Aim: find the biaxial strain in the (100) plane at which PtSnS4 (P2/m) has a minimum direct gap of 1.188 eV (tolerance 0.030 eV). Method: PBE, run in CP2K. Geometries: taken from a prior relaxation with PBE+D3(BJ). We are restricted to -2, -1, 0, +1 and +2 %. Any other setting cannot be run.

Starting at 0 % gives 1.054 eV. Too low so far, and one run does not show which way to move. Second run at +1 %: 0.919 eV. Drawing a straight line through the last two points puts the target near −1.0 %. The closest setting on offer is −1 %. Result: 1.190 eV. That meets the target of 1.188 eV within tolerance. No further runs needed.